## Search among crystals of space group R-3m for a given transverse speed of sound

Target: a transverse speed of sound of 2.11 km/s within 0.07 km/s. Candidates: 10 crystals of space group R-3m. Calculations: PET-OMat-S, UPET, one at a time.

Volume per atom of the candidates, from earlier calculations:

| candidate | volume per atom (Å³) |
|---|---|
| Fe2Co3NiO8 | 9.988 |
| BeSnSe2 | 20.731 |
| Ta7Cu6 | 15.162 |
| Al4CoRh | 15.998 |
| Rh4SiAs | 15.227 |
| Ge8Te4SeS3 | 23.864 |
| NiMoGe4 | 16.794 |
| ZrNb3N4 | 11.301 |
| Pt4GeSe5 | 19.067 |
| FeCoPt2 | 13.823 |

Among crystals of space group R-3m, a larger volume per atom has mostly gone with a lower transverse speed of sound in earlier results. The choice of candidate follows this trend. For FeCoPt2, the first candidate, the transverse speed of sound is 2.46 km/s. The result exceeds the target. Next: Al4CoRh, whose volume per atom is larger (15.998 Å³). Result: 2.70 km/s. The result for Al4CoRh moved away from the target, against the rule of thumb. So volume per atom is not all that counts. The search continues. Since the last result is too high, the next candidate has a larger volume per atom: BeSnSe2, at 20.731 Å³, giving 1.59 km/s. The linear estimate for the volume per atom is about 18.514 Å³, and of the remaining candidates Pt4GeSe5 comes nearest, with 19.067 Å³. It gives 1.64 km/s. Too low. Next candidate, smaller in volume per atom: NiMoGe4 (16.794 Å³), with 2.07 km/s. The target is 2.11 km/s, and this crystal meets it. Total: five runs.